## SnBiSbTe4 (single layer): matching a target band gap by varying the biaxial strain in its plane

The task was to set the biaxial strain in its plane so that SnBiSbTe4 (single layer) had a band gap of 0.41 eV, within 0.01 eV. Calculations with PBEsol in VASP answered it. The available settings were -1.5, 0, +1.5 and +3 %. No others could be used.

At 0 %, the first run gave 0.63 eV.

That was too high. One run did not show which way to go, so we tried +3 %. It gave 0.41 eV. That met the tolerance. The search was over after two runs.